Here the search runs over crystals, not settings: 13 crystals that contain nickel, each calculated in turn with MACE-MPA-0 in MACE, until one has a formation energy of -0.905 eV/atom within 0.030 eV/atom. From earlier calculations we already know the volume per atom for each candidate:

| candidate | structure | volume per atom (Å³) |
|---|---|---|
| TiNiSb | half-Heusler | 17.25 |
| Ni2PdSn | F-43m | 14.31 |
| YFeNi3Cu | P-6m2 | 14.24 |
| Al4NiRhMo2 | R-3m | 13.83 |
| Al2CoNi | P3m1 | 12.95 |
| CaNi2Si2 | I4/mmm | 15.50 |
| Ni3Sn4 | C2/m | 18.31 |
| Ni3N | P6_322 | 9.59 |
| Fe2Ni3Au3 | P-4m2 | 13.97 |
| Fe2NiCuPt4 | Pmma | 13.87 |
| InNi3N | Pm-3m | 11.70 |
| Y3ScNi4Sb4 | P-43m | 20.98 |
| CeNi4Ge | Cmmm | 14.26 |

Earlier results for crystals that contain nickel show that those with a larger volume per atom mostly have a lower formation energy. We use this to guide the choice. First comes Ni3N: 0.001 eV/atom. Too high. We pick a crystal with a larger volume per atom, Ni3Sn4 (18.31 Å³), and get -0.238 eV/atom. To come down, we choose Y3ScNi4Sb4, whose volume per atom is larger, at 20.98 Å³. Its result is -0.889 eV/atom. That is close enough to the target of -0.905 eV/atom, so this crystal is the answer.